The aim is to identify, among 11 point defects in crystals that contain hafnium, a crystal whose change in volume per atom is 2.12 % to within 0.20 %. Candidates are calculated one after another with r2SCAN+D3(BJ) using VASP. Values of distance to the site's neighbours from earlier calculations are available for all candidates and are shown here.

```
candidate    crystal structure                      defect  mean distance to neighbours (Å)
HfTiSe2S2                 P2/m  Al-doped, cell of 24 atoms                           2.4831
Hf2TeSeS2                 P3m1                      25% Sc                           2.4646
Zr2Hf3Te5S5               P3m1                      25% Sc                           2.4898
ZrHfTa2Se8                P2/m                    6.25% As                           2.6019
Hf2TeSe3                 P-3m1                    12.5% Nb                           2.6969
HfSnSe4                  P-3m1  Ga-doped, cell of 36 atoms                           2.6138
HfSeS                    P-3m1  Ge-doped, cell of 24 atoms                           2.4699
HfSe2                CdI2 type                      25% In                           2.7406
HfTiS4                   P-3m1  Sc-doped, cell of 24 atoms                           2.5429
HfTaTeSe3                   Pm                       25% Y                           2.7718
ZrHfSeS3                  P3m1  Bi-doped, cell of 24 atoms                           3.0106
```

The choice of candidate is guided by earlier results for point defects in crystals that contain hafnium: where the distance to the site's neighbours is larger, the change in volume per atom is mostly larger as well.

For Ga-doped HfSnSe4, the first crystal calculated, the change in volume per atom is -1.67 %. Too low, so the search moves to a larger distance to the site's neighbours. Bi-doped ZrHfSeS3, with 3.0106 Å, gives 3.10 %. As the result exceeds the target, the next candidate should have a smaller distance to the site's neighbours. HfTaTeSe3 with 25% Y, with 2.7718 Å, yields 2.48 %. To bring the result down, a crystal with a smaller distance to the site's neighbours is chosen, namely HfSe2 with 25% In at 2.7406 Å, and it yields 0.23 %. The search closes here without a result. According to the results collected and the rule used to guide the search, a crystal meeting the aim would have a distance to the site's neighbours from 2.7406 Å to 2.7718 Å, and no untried candidate lies in this range. The closest approach, 2.48 %, belongs to HfTaTeSe3 with 25% Y.